Here is how I looked for the biaxial strain in the (100) plane that brings the maximum zone-centre phonon frequency without LO shift of NbAs (I4_1md) to 277.6 cm⁻¹, within 1.0 cm⁻¹. All runs used PBEsol in the unnamed code. The setup allows runs at -2.4, -1.2, 0, +1.2 and +2.4 %, but not at any other setting.

The first run, at 0 %, gave 271.1 cm⁻¹. Too low, but with only one run I couldn't tell which way to move. A second run at -1.2 % gave 277.8 cm⁻¹.

This lands close enough to the target of 277.6 cm⁻¹, and the search ended after two runs. For exactly 277.6 cm⁻¹, interpolating between the runs suggests roughly -1.16 %.